Finding the share of Cd replaced by Hg at which CdTe (zinc blende) reaches a given density

In this example, the share of Cd replaced by Hg is sought at which the density of CdTe (zinc blende) reaches 5.961 g/cm³, within 0.100 g/cm³. The question is answered by calculations with MACE-MPA-0 in MACE. The choice of settings is limited, since a run can be set up only at 0, 25, 50, 75 and 100 %.

The first run is made at 100 %, and a value of 7.351 g/cm³ is obtained. The first run was made at an end of the range, and the value obtained was too high. Only the settings on one side therefore remain, so 50 % is tried next. It gives 6.394 g/cm³. By a linear estimate through the last two points, about 27 % would be needed. The run is therefore made at 25 %, the nearest available setting, and gives 5.902 g/cm³. The required accuracy has been reached, and the search is finished with three runs.